Calculations with PBEsol in VASP determine which share of Ni replaced by Pd brings the density of YAlNi (P-62m) to 5.90 g/cm³, within 0.05 g/cm³. Runs are possible only at the following settings: 0, 33.3, 66.7 and 100 %.

Run 1 is made at 0 %. Result: 5.49 g/cm³. Because the starting setting lies at the edge of the range and its result is too low, the remaining settings all lie on one side. Of these, 33.3 % is run next and yields 5.80 g/cm³. Continuing in the same direction, the next run is at 100 %. It gives 6.34 g/cm³. The runs at 33.3 % and 100 % lie on either side of the target. A run at 66.7 %, between them, yields 6.07 g/cm³. The search stops here without success. 5.90 g/cm³ falls between the results for 33.3 % and 66.7 %, which are adjacent settings, and neither comes within the tolerance. The nearest value, 5.80 g/cm³, belongs to 33.3 %. Interpolating linearly gives about 46 % for the target.